Identifying a crystal with a target minimum direct gap among crystals of four elements

We sought, among 14 crystals of four elements, a crystal with a minimum direct gap of 2.11 eV to within 0.10 eV. Candidates were calculated one after another with r2SCAN using the unnamed code. As a starting point, the table below lists the formation energy of each candidate as obtained in earlier calculations.

```
candidate	structure	formation energy (eV/atom)
TaNb2AsO10	Amm2	-2.4237
Li2YInO4	I-4m2	-2.5297
La2ScInO6	R-3	-3.2911
SrHfAl2O6	P4/mmm	-3.2007
Y2ScAlN4	Cm	-1.6943
BaSc2ZrO6	P4/mmm	-3.1770
CdPb3Te2Se2	R3m	-0.5616
Ba3ZrSn2O9	P-3m1	-2.8612
Cd3Br2Cl2F2	Fmmm	-1.5205
Ta2NbVO10	Pmm2	-2.7821
YSc2GaN4	I4/mmm	-1.5133
HgPb2SeS2	P-3m1	-0.4618
Ba2CaSn3O9	P-3m1	-2.4135
ZnGa2GeN4	I-42m	-0.4884
```

Earlier results for crystals of four elements show that those with a higher formation energy mostly have a smaller minimum direct gap. This trend was used to guide the choice among the candidates. The first candidate, HgPb2SeS2, gives a minimum direct gap of 0.94 eV. As the result falls short of the target, we turned to a crystal with a lower formation energy, namely YSc2GaN4 (-1.5133 eV/atom), which yields 0.90 eV. The result for YSc2GaN4 runs counter to the rule of thumb, and the formation energy therefore cannot be the only consideration. Since the result is too low, Li2YInO4, whose formation energy is lower at -2.5297 eV/atom, was calculated next, giving 3.72 eV. Linear estimation from the two most recent results points to a formation energy of about -1.9494 eV/atom. Among the remaining crystals, Y2ScAlN4, with -1.6943 eV/atom, is closest and gave 1.61 eV. With the value below the target, the search moved to Ba2CaSn3O9, a crystal with a lower formation energy (-2.4135 eV/atom), which gives 2.11 eV. This crystal thus satisfies the target of 2.11 eV within the tolerance and is the one sought.